## Matching the transverse speed of sound to a target across crystals of space group C2/m

Task: among 10 crystals of space group C2/m, find one with a transverse speed of sound of 2.617 km/s ± 0.090 km/s. Each candidate is calculated separately with PET-OMAD-S in UPET.

Earlier calculations give the following volumes per atom for the candidates.

```
candidate,volume per atom (Å³)
YAl2InN4,10.80
SiGe2,21.71
Ag2Mo3,15.65
Cd2Pb3Te5,30.63
TiTa2Al9,15.57
Ca2Nb2O7,15.84
ScAlInN3,10.74
GaIn2Cu3O6,12.68
Zr2Hf5N7,11.49
TaP2,15.57
```

Guide for the choice: in earlier results for crystals of space group C2/m, the transverse speed of sound was mostly lower where the volume per atom was larger.

The calculation for Zr2Hf5N7, the first candidate, yields 3.517 km/s.

The value exceeds the target, so the next candidate has a larger volume per atom. Ag2Mo3, at 15.65 Å³, gives 2.145 km/s.

The result is below the target. We move to a smaller volume per atom and take GaIn2Cu3O6 (12.68 Å³), which gives 2.669 km/s.

This is the crystal that was looked for. Total: three runs.